# Finding the right maximum zone-centre phonon frequency without LO shift among crystals of four elements

We looked among 11 crystals of four elements for one whose maximum zone-centre phonon frequency without LO shift came to 410.3 cm⁻¹, within 10.0 cm⁻¹, calculating one candidate after another with PET-OMat-S in UPET.

The mean nearest-neighbour distance of the candidates had been calculated before, and the values appear in the table below.

```
candidate	structure	mean nearest-neighbour distance (Å)
Mg2Zn5Te6S	R3m	2.64
YSc2InN4	Cmmm	2.33
Zr3Hf2Ti3Si8	Pmm2	2.66
ZrTi3Si2Ge2	Pmm2	2.65
TaNbVC3	P3m1	2.17
NbPdW2Si5	Cm	2.61
MnCoNi3Pd3	P-4m2	2.61
Ca2ZrVO6	P4/mmm	2.10
Hf3Al2Pb3C2	P-4m2	2.49
Ni2Ir2Si3Ge	Pm	2.36
AlGa3Sb3N	Pmm2	2.44
```

The choice of candidates drew on a pattern seen earlier in crystals of four elements: where the mean nearest-neighbour distance was larger, the maximum zone-centre phonon frequency without LO shift was mostly lower.

The calculation for TaNbVC3, the first candidate, gave 633.1 cm⁻¹. Since the value was above the target, AlGa3Sb3N was tried next, with a larger mean nearest-neighbour distance of 2.44 Å. The result was 362.1 cm⁻¹. A linear estimate from the last two results pointed to a mean nearest-neighbour distance of roughly 2.39 Å. The closest candidate left was Ni2Ir2Si3Ge (2.36 Å), which gave 407.3 cm⁻¹. This was the crystal in question, since its value lay within the tolerance of the target.